This section searches 13 crystals of space group Imm2 for a transverse speed of sound of 1.6 km/s, with a tolerance of 0.1 km/s. The transverse speed of sound of each candidate is computed in turn with UPET at the PET-OMat-S level. For each candidate, the mean nearest-neighbour distance is already known from earlier calculations and is shown in the table.

```
candidate      mean nearest-neighbour distance (Å)
HfVAsP                                        2.52
As3N5                                         1.84
Al3As2P                                       2.42
GaIn4SbAs4                                    2.63
In3Sb2P                                       2.69
Ga3As2P                                       2.42
SiGe9                                         2.47
Hf2SiPbO8                                     1.93
Ti3MoN2                                       2.03
Al5Ga2InAs2N6                                 2.01
Cd5Te4Se                                      2.80
In3As2P                                       2.62
MgZnCd2Se4                                    2.57
```

For crystals of space group Imm2, earlier results indicate that the transverse speed of sound is mostly lower when the mean nearest-neighbour distance is larger. This rule guided the next choice.

Starting with As3N5, the calculated transverse speed of sound is 3.6 km/s. Because the result is too high, In3Sb2P is calculated next, as its mean nearest-neighbour distance of 2.69 Å is larger. It gives 2.1 km/s. Too high a value calls for a larger mean nearest-neighbour distance. The next candidate, Cd5Te4Se with 2.80 Å, gives 1.6 km/s. Since the result agrees with 1.6 km/s, this crystal is the one that was looked for.